The question is what uniaxial strain along x brings the volume per atom of Zr (hcp) to 23.96 Å³, give or take 0.03 Å³. It is settled by r2SCAN calculations in the unnamed plane-wave code. Calculations are limited to 0, +0.5, +1, +1.5, +2, +2.5 and +3 %.

The first run, at +1 %, gives 23.74 Å³.
+2.5 % is tried next because the value so far is too low and stretching a crystal usually gives it more volume. The result is 24.10 Å³.
Drawing a straight line through the last two results puts the target near +1.92 %. At +2 %, the nearest available, the value is 23.98 Å³.
The result is within the tolerance. The search is complete after three runs.